### Target volume per atom of NaScO2 (I4_1/amd) via control of pressure

Objective: find the pressure at which the volume per atom of NaScO2 (I4_1/amd) reaches 10.744 Å³ within 0.020 Å³. Each run is a PBEsol calculation in SIESTA 5.4.2. Runs are available only at the following settings: 0, 1.5, 3, 4.5 and 6 GPa.

First run: setting 0 GPa, result 11.235 Å³. Because pressure lowers the volume per atom, and the value obtained so far is too high, the search moves to 3 GPa. This run gives 10.971 Å³. Assuming a linear dependence between the last two runs gives 5.6 GPa. The closest setting available, 6 GPa, yields 10.738 Å³. The search is terminated: the tolerance is satisfied after three runs.